## Tuning the density of In2Au (antifluorite) through the pressure

Using PBEsol in Quantum ESPRESSO 7.5, we determine the pressure at which In2Au (antifluorite) attains a density of 10.70 g/cm³, to within 0.02 g/cm³. We compute this quantity only at 0, 1, 2, 3 and 4 GPa.

We start at 0 GPa and obtain 10.21 g/cm³. The value so far is too low. Since pressure raises the density, the next run uses 2 GPa, which gives 10.46 g/cm³. A straight line through the last two runs reaches the target at about 3.9 GPa. The nearest available setting, 4 GPa, gives 10.70 g/cm³. This result lies within the tolerance, and the search ends.

The following table collects every run in the order we carried it out.

\begin{tabular}{lr}
\hline
pressure (GPa) & density (g/cm³) \\
\hline
0 & 10.21 \\
2 & 10.46 \\
4 & 10.70 \\
\hline
\end{tabular}